The question is at which biaxial strain in the (0001) plane the mean nearest-neighbour distance of Zr2Hf2CN3 (R-3m) reaches 2.261 Å, within 0.002 Å. Calculations with PBE in Quantum ESPRESSO 7.5 answer it. Runs are possible only at the following settings: -1.5, 0, +1.5 and +3 %.

The first setting is 0 %. It yields 2.275 Å. The current value is too high. It is known that stretching a crystal usually moves its atoms apart. The next setting is chosen on that basis. The run uses -1.5 %. It gives 2.261 Å. This value is within the tolerance around the target of 2.261 Å. The search is complete after two runs.